From a pool of 12 crystals of space group P3m1 that contain carbon, one candidate at a time is calculated with PET-MAD-S 1.6+D3(BJ) in UPET, with the goal of finding a density of 4.51 g/cm³ to within 0.10 g/cm³.

For each candidate, the mean atomic mass is available in advance and is shown below.

| candidate | mean atomic mass (u) |
|---|---|
| Sc2SeC | 45.2 |
| TiSi3C4 | 22.5 |
| GePbC2 | 76.0 |
| Si4GeC5 | 24.5 |
| Li3LaSeC | 41.8 |
| SnC | 65.4 |
| Al2CS | 24.5 |
| BaCd2SeC | 90.6 |
| GeC | 42.3 |
| SiC | 20.0 |
| Si3PbC4 | 42.4 |
| SiSnC2 | 42.7 |

For crystals of space group P3m1 that contain carbon, earlier data suggest that the density is mostly higher where the mean atomic mass is higher, which is used to direct the search. SiC is calculated first and gives 3.25 g/cm³. As this falls short of the target, a crystal with a higher mean atomic mass is chosen next: Li3LaSeC, with 41.8 u, which gives 4.51 g/cm³. This crystal therefore meets the criterion of 4.51 g/cm³, and the search concludes after two runs.